Here the question is at what pressure the band gap of Ge2CO6 (C222) comes to 3.52 eV within 0.02 eV, and it is answered by PBE calculations run in Quantum ESPRESSO 7.5. Only the settings 0, 2.5, 5 and 7.5 GPa were accessible in the calculations.

At 0 GPa, the initial value is 3.23 eV. The first run was made at one end of the available range, and its result was too low. Only settings on one side of it therefore remain, and the next run uses 5 GPa, which gives 3.52 eV. Since this is within the tolerance, no further runs are needed, and the search is complete after two runs.